### Screening crystals that contain tin for a target density

This search covers 9 crystals that contain tin. The aim is a density of 7.34 g/cm³, with a tolerance of 0.30 g/cm³, and the density is computed with PBE in VASP 6.6.1 for one candidate at a time.

To guide the choice, the table gives the mean atomic mass of every candidate, which we already have.

```
candidate	mean atomic mass (u)
SnPS3 (P2_1/c)	49.2
Si2Sn (P3m1)	58.3
Mg4SiSn (P4/mmm)	40.7
Li6In5Sn (P3m1)	61.2
GeSnO4 (C2)	42.6
SiGeSnS6 (Cc)	45.8
Ta3SnO6 (P6_3/mcm)	75.8
TaSnPbC (P3m1)	129.7
Pt3Sn (Cu3Au type)	176.0
```

Within crystals that contain tin, earlier results link a higher mean atomic mass to a higher density in most cases. This relation shapes the choice of candidates.

1. For the first candidate, TaSnPbC, the result is 9.68 g/cm³.
2. The target lies lower, so we went to a crystal with a lower mean atomic mass: Li6In5Sn, at 61.2 u, which gives 4.80 g/cm³.
3. Too low. We therefore moved to a higher mean atomic mass and took Ta3SnO6, with 75.8 u. It yields 8.70 g/cm³.

After three runs, we stop here without a suitable crystal. To meet the target of 7.34 g/cm³, the mean atomic mass should lie between 61.2 u and 75.8 u, as both our results and the search rule indicate. No remaining candidate has mean atomic mass in that interval. The closest we came was Ta3SnO6, with 8.70 g/cm³.